# Locating a wanted elastic constant C11 among crystals that contain gallium

The task is to find, among 12 crystals that contain gallium, a crystal whose elastic constant C11 lies within 10.00 GPa of 77.46 GPa. Candidates are calculated one after the other with PBEsol in VASP.

Earlier calculations give the following mean nearest-neighbour distance for each of the candidates.

```
candidate    structure  mean nearest-neighbour distance (Å)
Al3GaInSb5         R3m                                 2.68
LaGaRu          P4/nmm                                 2.69
GaSn2         fluorite                                 2.94
AlGaCO          P6_3mc                                 1.93
ScGaInN3          P3m1                                 2.21
YGaN2            P-6m2                                 2.17
Ga2SbP           P-4m2                                 2.46
Ga4SbAs3          P3m1                                 2.48
GaInCu2S4        I-42m                                 2.30
Ga4As3N          P-43m                                 2.20
Ga2In3As3P2        R3m                                 2.48
Sc2Al2GaN5        R-3m                                 2.12
```

Since earlier results for crystals that contain gallium show that those with a larger mean nearest-neighbour distance mostly have a lower elastic constant C11, the mean nearest-neighbour distance of each candidate offered a guide to where its elastic constant C11 would lie.

ScGaInN3 is calculated first. Its elastic constant C11 is 380.51 GPa. The result lies above the target. The next candidate therefore has a larger mean nearest-neighbour distance: GaSn2, at 2.94 Å, which gives 56.96 GPa. This is too low, so a crystal with a smaller mean nearest-neighbour distance is next: LaGaRu, whose mean nearest-neighbour distance is 2.69 Å. It gives 151.22 GPa. Taken together, the results so far and the rule that guided the search place the mean nearest-neighbour distance of the wanted crystal between 2.69 Å and 2.94 Å. None of the candidates still untried falls within that interval, so the search ends here after three runs. The closest result was that of GaSn2, at 56.96 GPa.